# Tuning the density of states near the Fermi level of ZrN (rock salt) through the share of N replaced by C

The aim is to find the share of N replaced by C at which the density of states near the Fermi level of ZrN (rock salt) reaches 0.251 states/eV per atom, within 0.008 states/eV per atom. Calculations with PBE in CP2K are used to answer this. The calculations used crystal structures that had been relaxed beforehand with PBEsol. At settings other than 0, 25, 50, 75 and 100 %, no runs could be done.

At 75 %, the first calculation gives 0.198 states/eV per atom.

The value is too low. Since a single run does not show the direction, a second run follows at 25 %, giving 0.280 states/eV per atom.

A linear estimate based on the last two runs points to about 43 %. We therefore run at 50 %, the closest available setting, and obtain 0.250 states/eV per atom.

The difference from the target is within the tolerance, and the search was complete after three runs.